# Finding the biaxial strain in the (11-20) plane that gives SrTiO3 (R3m) a chosen mean nearest-neighbour distance

For SrTiO3 (R3m), we look for the biaxial strain in the (11-20) plane that gives a mean nearest-neighbour distance of 2.0605 Å, to within 0.0010 Å. Each run is a PET-OMat-S+D3(BJ) calculation in UPET 0.3.1. The choice is restricted to 0, +0.75, +1.5 and +2.25 %, since these are the only settings at which a run can be made.

The search opens with a run at 0 %, which gives 2.0735 Å. An extreme setting was used first, and it produced a value above what we want. The search can only go one way from there. The next run, with +0.75 %, gives 2.0599 Å. This result lies within the tolerance, which completes the search. Interpolation between the runs places exactly 2.0605 Å at about +0.717 %.